### Picking one of the crystals of two elements to match a mean nearest-neighbour distance

Which of these 11 crystals of two elements reaches a mean nearest-neighbour distance of 2.6007 Å, to within 0.0100 Å? Candidates were calculated one by one, PBEsol in the unnamed code. The mean atomic mass of each candidate is already known:

```
candidate         mean atomic mass (u)
Hf2Si (I4/mcm)                     128
AlNi (P2_13)                        43
In3Cu2 (C2/m)                       94
ScSe (NiAs type)                    62
Mo3Sn (Pm-3n)                      102
MgF2 (fluorite)                     21
Al2Ni3 (P4/mmm)                     46
In3Pt2 (P-3m1)                     147
Nb3W5 (R32)                        150
Al5Co (P2/m)                        32
Au8Sn (I4/mmm)                     188
```

In crystals of two elements, the mean atomic mass and mean nearest-neighbour distance have mostly moved together in earlier results: a higher mean atomic mass, a larger mean nearest-neighbour distance. That is used to pick the next candidate. The first run, for MgF2, gives 2.1378 Å. That is below target. Next is In3Pt2, with a higher mean atomic mass of 147 u. Result: 2.7256 Å. Linear estimate from the last two points: mean atomic mass about 120 u. Nearest candidate left: Hf2Si at 128 u. Result: 2.7062 Å. A straight line through the last two results puts the target at a mean atomic mass of about 25 u. The closest remaining candidate is Al5Co (32 u), which gives 2.5933 Å. This crystal meets the target within the tolerance. Total: four runs.